The task: among 8 crystals of space group R3 that contain sulfur, find one with a shear modulus of 32.02 GPa, within 0.90 GPa. Each candidate takes a PET-OMAD-S calculation in UPET, run one after another.

Earlier calculations give the formation energy of each candidate:

| candidate | formation energy (eV/atom) |
|---|---|
| Pd4Se5S3 | −0.289 |
| Ag6BiPS6 | −0.121 |
| Zr3TeSe3S2 | −1.349 |
| Mg2ZrTiS6 | −1.425 |
| Ag6SbPS6 | −0.111 |
| Sn3TeSe3S2 | −0.322 |
| AlGa2InS6 | −0.690 |
| Pd4SeS7 | −0.302 |

In earlier results for crystals of space group R3 that contain sulfur, the shear modulus mostly falls as the formation energy rises, so a higher formation energy points to a lower shear modulus. This guides our choice.

First comes Pd4Se5S3: 18.36 GPa. Since the value is too low, the next candidate has a lower formation energy: AlGa2InS6 with −0.690 eV/atom, giving 32.02 GPa. That is close enough to the target of 32.02 GPa, so this crystal is the answer.